This search covers 9 crystals that contain oxygen. The goal is a band gap of 1.61 eV, within 0.10 eV. Candidates are calculated one at a time with revPBE+D3(BJ) in SIESTA. For each candidate, the mean nearest-neighbour distance is already known from previous calculations. The table collects them.

```
candidate  structure  mean nearest-neighbour distance (Å)
MgO        rock salt                                2.109
AlIn3O6           R3                                2.007
ZnPb3O4         P4mm                                2.252
RbClO3           R3m                                1.852
AlInO3           R3c                                1.941
BeO         wurtzite                                1.647
MgZnO2         P-6m2                                2.020
Sn3PbO4         Pmm2                                2.265
MgSnO2        P2_1/m                                2.062
```

We know something about crystals that contain oxygen from earlier results. When their mean nearest-neighbour distance rises, their band gap mostly falls. So a candidate with a larger mean nearest-neighbour distance likely has a smaller band gap.

1. We begin with AlInO3, which gives 2.23 eV.
2. This is too high. So we pick a crystal with a larger mean nearest-neighbour distance: AlIn3O6, with 2.007 Å. It gives 1.57 eV.

This is the crystal we were looking for. The search stops here.